# A target band gap: choosing among crystals of space group R3m

We look for a band gap of 1.19 eV, within 0.10 eV, among 11 crystals of space group R3m, calculating one candidate at a time with r2SCAN in GPAW. The structures themselves were relaxed with rev-vdW-DF2, not with the method used for the values.

Each candidate's mean atomic mass is already available:

| candidate | mean atomic mass (u) |
|---|---|
| PbIBr | 138.0 |
| SiC | 20.0 |
| ZrPbSe2S | 97.7 |
| TiTe2 | 101.0 |
| GaSe | 74.3 |
| WC | 97.9 |
| GeSe | 75.8 |
| WS2 | 82.7 |
| AgPO3 | 37.4 |
| BN | 12.4 |
| GaTe | 98.7 |

We can use a trend from earlier results: in crystals of space group R3m, a higher mean atomic mass usually comes with a smaller band gap. Starting with ZrPbSe2S, we get a band gap of 0.00 eV. Since the value is too low, the next candidate has a lower mean atomic mass: GaSe with 74.3 u, giving 1.25 eV. That matches 1.19 eV closely enough, and we have found our crystal.